## The volume per atom of crystals of the CsCl type: a search for a given value

Among 14 crystals of the CsCl type, a crystal with a volume per atom of 30.1 Å³, within 0.1 Å³, was sought. Candidates were calculated one after another with PBEsol+D3 in GPAW. The following table lists the known mean atomic mass of each candidate.

| candidate | mean atomic mass (u) |
|---|---|
| RbAu | 141.22 |
| TiAl | 37.42 |
| MnRh | 78.92 |
| AlCu | 45.26 |
| AlIr | 109.60 |
| AlRu | 64.03 |
| AlAu | 111.98 |
| RuSi | 64.58 |
| AlPt | 111.03 |
| NbRu | 96.99 |
| TaRu | 141.01 |
| TiAu | 122.42 |
| TiNi | 53.28 |
| AlRh | 64.95 |

Previous results for crystals of the CsCl type indicated that the mean atomic mass and the volume per atom mostly rose together, with a higher mean atomic mass usually meaning a larger volume per atom. This informed the selection.

For the first candidate, AlPt, the calculation gave a volume per atom of 14.0 Å³.

To bring the value up, the search moved to a higher mean atomic mass: RbAu, with 141.22 u, gave 30.1 Å³.

This crystal met the target within the tolerance, which concluded the search after two runs.